Finding the right pressure for a chosen lattice parameter a in HfTiSnPbO6 (F-43m)

The task is to find the pressure at which HfTiSnPbO6 (F-43m) has a lattice parameter a of 7.96 Å, within 0.01 Å, using PBE calculations in VASP 6.6.1. Runs are possible at 0, 3, 6 and 9 GPa, and at no other settings.

A first calculation is made at 0 GPa. It returns 8.09 Å. The result so far is too high, and physics points the way: pressure usually shortens the lattice parameters. Moving accordingly to 3 GPa gives 8.04 Å. By a linear estimate from the last two runs, the target lies near 7.8 GPa. The run at 9 GPa, the nearest setting available, gives 7.96 Å. This lands close enough to the target of 7.96 Å, and the search stops there.

Laid out in order, the runs described above look like this.

| pressure (GPa) | a (Å) |
|---|---|
| 0 | 8.09 |
| 3 | 8.04 |
| 9 | 7.96 |